Goal: an effective hole mass of 0.324 mₑ for Al3AsP2 (Pmm2), within 0.001 mₑ, by choice of shear strain between [001] and [100]. The runs are done with PBE in VASP 6.6.1. The choice of settings is limited to 0, +1.2, +2.4 and +3.6 %.

We start at 0 % and obtain 0.422 mₑ.

The first result, taken at an end of the range, was too high. This leaves only one direction open. Running with +2.4 % gives 0.322 mₑ.

The target is bracketed by 0 % and +2.4 %. A run at +1.2 % gives 0.324 mₑ.

The result lies within the tolerance, and the target of 0.324 mₑ is met after three runs.